Here we search for the strain along [1-100] under uniaxial stress that brings the volume per atom of Hf2Ti2C3N (R3m) to 10.873 Å³, to within 0.010 Å³. Each trial is a calculation with PET-OMAD-S in UPET 0.3.1. Only -1.6, -0.8, 0, +0.8 and +1.6 % are available as settings for the runs, and any answer must be chosen from among them.

The first run is made at 0 % and gives a value of 10.924 Å³. Since the result so far is too high and since stretching a crystal usually gives it more volume, the sensible next step is -1.6 %. Running it gives 10.825 Å³. If we draw a straight line through the two most recent results, it meets the target near -0.82 %. We therefore run at -0.8 %, the closest available setting, and get 10.874 Å³. That result is close enough to the target, 10.873 Å³, and the search ends after three runs.